# In-plane stress of GaBPN (P3m1) as a function of biaxial strain in the (0001) plane

Calculations with ABINIT at the PBEsol level are used to find the biaxial strain in the (0001) plane at which GaBPN (P3m1) has an in-plane stress of -6.29 GPa ± 1.00 GPa. Calculations are available only at -3, -1.5, +1.5 and +3 %.

A first calculation at +3 % gives 11.01 GPa.

+1.5 % is chosen next. The value so far is too high, and more stretching needs more tensile stress. The run with +1.5 % gives 5.89 GPa.

A linear estimate based on the last two runs gives -2.1 %. The closest available setting is -1.5 %. It yields -6.73 GPa.

The result matches -6.29 GPa within the tolerance. The search ends after three runs.